We wanted to find the pressure at which HfTiPb2O6 (P4/mmm) had a mean nearest-neighbour distance of 2.129 Å, give or take 0.001 Å. For that we ran WC in SIESTA. Only the settings 0, 2, 4 and 8 GPa are admissible for the calculations.

We started at 2 GPa and got 2.137 Å. Since pressure usually brings the atoms closer together, and our value was too high, we went to 8 GPa next. It came out at 2.117 Å. Going by a straight line through the two latest results, the target sat at roughly 4.4 GPa. The closest setting on offer was 4 GPa, which came out at 2.130 Å. So we had hit the target within the tolerance and stopped.